To settle which biaxial strain in the (001) plane yields a minimum direct gap of 2.876 eV for BaZr2SnO6 (Pmm2), within 0.005 eV, a series of PBEsol calculations was run in CP2K 2026.2. The geometry of each crystal came from an earlier relaxation with r2SCAN, a method other than the one used for the values here. Because runs can only be performed at -1, -0.5, 0, +0.5 and +1 %, the question comes down to choosing among these settings.

The search begins at 0 %, where the result is 2.833 eV. Since the value is too low and the direction is not yet known, a second run is made at +0.5 %. It yields 2.809 eV.

A linear estimate from the last two runs points to roughly −0.90 %, so the next run uses the nearest available setting, −1 %, and yields 2.878 eV. This result is close enough to the target of 2.876 eV, and the search stops.